**Targeting a given Young's modulus within crystals of space group Immm that contain palladium**

The question is which of 9 crystals of space group Immm that contain palladium has a Young's modulus of 171 GPa, within 7 GPa. The Young's modulus is calculated with MACE-MPA-0 in MACE 0.3.16, one candidate at a time. The following table collects the formation energy of each candidate from earlier calculations.

| candidate | formation energy (eV/atom) |
|---|---|
| Co4Pd | 0.053 |
| PdRh2 | 0.077 |
| Pd3Pt2 | -0.027 |
| NiPd2Si6 | -0.236 |
| Ni2Pd | 0.043 |
| Ni5Pd2 | 0.041 |
| CoPd2Si6 | -0.278 |
| MnFeNi5Pd | -0.078 |
| Co2PdSi6 | -0.390 |

Among crystals of space group Immm that contain palladium, a higher formation energy mostly goes with a higher Young's modulus, according to earlier results. The search uses this trend to pick the next candidate.

Calculation starts with NiPd2Si6, whose Young's modulus comes out at 67 GPa.

The value is too low, which points to a higher formation energy. The next candidate, Ni5Pd2 at 0.041 eV/atom, gives 205 GPa.

Joining the last two points by a straight line gives about -0.027 eV/atom as the formation energy for the target. Among those left, Pd3Pt2 at -0.027 eV/atom is nearest, with a result of 157 GPa.

At this point the search is closed without a result. Its guiding rule and the values obtained so far require formation energy between -0.027 eV/atom and 0.041 eV/atom. The untried candidates all lie outside this window. The nearest computed value was Pd3Pt2's, at 157 GPa.